At which thickness of a film with (010) faces does the mean nearest-neighbour distance of BaSn2PbS4 (C2/m) reach 2.680 Å, within 0.002 Å? We answer this with PBEsol calculations in VASP. Only the settings 4.2, 6.3, 8.4 and 10.5 Å are available for runs.

Starting at 6.3 Å, the result is 2.663 Å.

The result lies below the target. To find the direction, a second run at 8.4 Å follows, giving 2.680 Å. This matches the target of 2.680 Å within tolerance. The search stops after two runs.